Which of these 12 crystals of two elements has a density of 9.606 g/cm³, to within 0.500 g/cm³? To find out, we calculate the density for one candidate at a time, using PBE+SOC in VASP 6.6.1. We already know the mean atomic mass of every candidate. It is shown in the table below.

```
candidate,mean atomic mass (u)
WN (WC type),98.9
GeTe (rock salt),100.1
GeS (rock salt),52.3
TaC (WC type),96.5
NbRu (P4/mmm),97.0
HfC (zinc blende),95.3
OsSi (P2_13),109.2
AlP (zinc blende),29.0
Nb3Ag (Cu3Au type),96.6
W3Mo (Ama2),161.9
AlRh (CsCl type),64.9
Al3In (Cu3Au type),48.9
```

Earlier calculations on crystals of two elements show a trend that guides our choice: crystals of this kind with a higher mean atomic mass mostly have a higher density.

First we take W3Mo, for which the density is 16.620 g/cm³. The result is above the target. Moving to a lower mean atomic mass leads to OsSi, whose mean atomic mass is 109.2 u. The calculation gives 13.180 g/cm³. If we draw a straight line through the last two results, it reaches the target at a mean atomic mass of roughly 54.4 u. The closest remaining candidate is GeS (52.3 u), which gives 4.329 g/cm³. A linear estimate from the last two results suggests a mean atomic mass of about 86.2 u. Among the crystals still left, HfC is nearest, at 95.3 u. Its result is 9.909 g/cm³. That is within the tolerance, which means we have found the crystal we wanted.